**Finding the thickness of a film with (010) faces that gives CoNiGe2 (Pmn2_1) a chosen density of states near the Fermi level**

We look for the thickness of a film with (010) faces that gives CoNiGe2 (Pmn2_1) a density of states near the Fermi level of 0.91 states/eV per atom, within 0.02 states/eV per atom, using r2SCAN calculations in the unnamed plane-wave code. The available runs cover 5.3, 10.7, 16 and 21.3 Å and nothing in between.

We start at 10.7 Å and obtain 0.72 states/eV per atom. The result lies below the target, and one run cannot tell whether to raise or lower the setting. A second run at 5.3 Å probes this and gives 0.91 states/eV per atom. This result falls inside the tolerance, and the search stops here.